**Finding a crystal with a target Fermi velocity among crystals of space group P4mm that contain platinum**

Among 8 crystals of space group P4mm that contain platinum, we look for a Fermi velocity of 2.7 ×10⁵ m/s, within 0.1 ×10⁵ m/s, by computing one candidate at a time with WC in FLEUR. The geometries stem from an earlier relaxation at the PBE level. For every candidate, the mean atomic mass is already known and appears in the table below.

| candidate | mean atomic mass (u) |
|---|---|
| CoNiCuPt | 94.06 |
| FeNiPtMo | 101.39 |
| MnCoNiPt | 91.91 |
| CoNiPdPt | 104.78 |
| TiCoCuPt | 91.36 |
| CrFeNiPt | 90.40 |
| FeNiPtW | 123.36 |
| TaFeNiPt | 122.64 |

We select candidates using earlier results for crystals of space group P4mm that contain platinum, in which a higher mean atomic mass mostly accompanies a higher Fermi velocity.

The search begins with FeNiPtMo, which yields 3.2 ×10⁵ m/s. The value exceeds the target. We therefore choose CrFeNiPt, whose mean atomic mass is lower at 90.40 u, and obtain 2.7 ×10⁵ m/s. This crystal is therefore the one we look for, and the search ends.